Finding the biaxial strain in the (10-10) plane at which Bi2Se (P-3m1) reaches a target density

The aim here is to find the biaxial strain in the (10-10) plane at which the density of Bi2Se (P-3m1) equals 8.50 g/cm³ to within 0.01 g/cm³. The calculations use r2SCAN as implemented in VASP. Calculations are available only at 0, +1, +2 and +3 %.

The search starts at 0 %, where the result is 8.68 g/cm³. So far the value is too high. It is known that stretching a crystal usually lowers its density. The next run accordingly used +1 % and obtained 8.59 g/cm³. A straight line through the previous two results crosses the target at about +2.0 %. Taking the nearest available setting, +2 %, yields 8.50 g/cm³. The value falls within the tolerance, which ends the search after three runs.